## Search over share of S replaced by Se for the wanted mean nearest-neighbour distance of TiSnS4 (single layer)

For TiSnS4 (single layer), we are looking for the share of S replaced by Se that gives a mean nearest-neighbour distance of 2.4874 Å within 0.0010 Å. Each run is a PBE calculation in VASP 6.6.1. Runs are only possible at 0, 25, 50, 75 and 100 %.

At 0 %, the starting point, the result is 2.4848 Å. A value that is too low from the very end of the range narrows things down to one side. Our next run therefore used 50 %, and it returned 2.5442 Å. The target lies between the results at 0 % and 50 %, so we went to 25 %, in between. It gives 2.4877 Å. That result falls inside the tolerance, which completes the search. For exactly 2.4874 Å, interpolation between the runs gives a setting of about 22.4 %.